Goal: find, among 14 crystals of space group P4/mmm that contain gold, a crystal with a minimum optical phonon frequency of 69 cm⁻¹, within 2 cm⁻¹. We run PET-OMat-S in UPET on one candidate at a time.

Here is the bulk modulus of each candidate, from earlier calculations:

| candidate | bulk modulus (GPa) |
|---|---|
| InAg2Au | 85.0 |
| Mn2NiAu | 150.4 |
| In4CuAu | 53.3 |
| InAu2Pd | 122.9 |
| In4NiAu | 59.9 |
| InCu2Au | 108.5 |
| Ni2AuSn | 144.9 |
| Rb2InAuI6 | 19.3 |
| Mg6AgAu | 48.7 |
| La2CuAu | 57.9 |
| V2FeAu | 162.2 |
| InCuAu2 | 103.8 |
| InNiAu2 | 126.4 |
| Ti2AuPt | 154.1 |

For crystals of space group P4/mmm that contain gold, a higher bulk modulus has mostly gone with a higher minimum optical phonon frequency in earlier results, so that's a useful guide here. Starting with InNiAu2, the result is 52 cm⁻¹. This is too low. A crystal with a higher bulk modulus is next. This is Ti2AuPt, with a bulk modulus of 154.1 GPa. It gives 70 cm⁻¹. This one meets the target of 69 cm⁻¹ within the tolerance, which makes it the crystal we were after.